Which strain along [100] under uniaxial stress gives Sr2TiO4 (I4/mmm) a density of 5.294 g/cm³, within 0.004 g/cm³, is determined here by calculations with LDA in Quantum ESPRESSO 7.5. Runs could be performed at -1, 0, +1 and +2 % and at no other settings.

The first run, at +2 %, gives 5.207 g/cm³. The value so far was too low. Since stretching a crystal usually lowers its density, the next run moved to 0 %, which gave 5.266 g/cm³. The last two runs, joined by a straight line, point to about -0.9 %. The closest available setting, -1 %, gives 5.296 g/cm³. The result falls within the tolerance, which concluded the search.

Listed below, in order of execution, are all the runs discussed so far.

```
strain (%)	density (g/cm³)
2	5.207
0	5.266
-1	5.296
```